Which of 11 films that contain oxygen has an ionisation energy of 7.7 eV, within 0.1 eV? The ionisation energy is determined for one candidate at a time with CP2K using LDA.

As a starting point, the mean nearest-neighbour distance of every candidate is available from earlier calculations, and these values are given in the following table.

```
candidate       crystal structure                    film  mean nearest-neighbour distance (Å)
Mn2As2O7(110)                C2/m                  10.4 Å                                1.760
LaSO(110)                    Cmce                   8.1 Å                                2.191
MgO(110)              zinc blende                   6.4 Å                                1.905
YPO4(110)                I4_1/amd                   4.9 Å                                1.657
Mg2ZnSnO4(110)                  –  8 Å, Sn at the surface                                2.094
KLaTi2O6(100)               I-42m                  10.9 Å                                1.978
ZrTiO4(001)                  P2/c                   7.7 Å                                1.917
TiSnO4(010)                  Cmmm                  10.0 Å                                1.943
Si3Se2O4(100)                   –  8 Å, Se at the surface                                1.743
HgSO4(100)                 Pmn2_1                  16.4 Å                                1.611
MgZn2CdO4(010)               Amm2                   7.9 Å                                1.902
```

The choice of candidates was guided by earlier results for films that contain oxygen, in which a larger mean nearest-neighbour distance is mostly accompanied by a lower ionisation energy.

The first candidate is KLaTi2O6(100), whose ionisation energy comes out as 6.6 eV. Too low a result leads next to Mn2As2O7(110), whose mean nearest-neighbour distance of 1.760 Å is smaller, and the calculation gives 5.2 eV. With Mn2As2O7(110) the search moves away from the target, which indicates that the mean nearest-neighbour distance alone does not decide the outcome. Since the target is undershot, the next candidate is HgSO4(100), whose mean nearest-neighbour distance is smaller at 1.611 Å, and it returns 7.8 eV. The crystal thus satisfies the requirement, and the search concluded after three runs.